RuO2 (rutile): strain along [001] under uniaxial stress needed for a given transverse strain

Goal: find the strain along [001] under uniaxial stress at which the transverse strain of RuO2 (rutile) reaches -0.29 %, within 0.03 %. Calculated with GFN1-xTB in tblite. The available settings are -1, -0.5, +0.5 and +1 %. Nothing in between can be run.

At +0.5 % the value is -0.15 %. The result is too high. From physics, a crystal that is stretched in one direction usually shrinks across it. So the search goes to +1 %. It gives -0.30 %. That is within the tolerance. We stop here.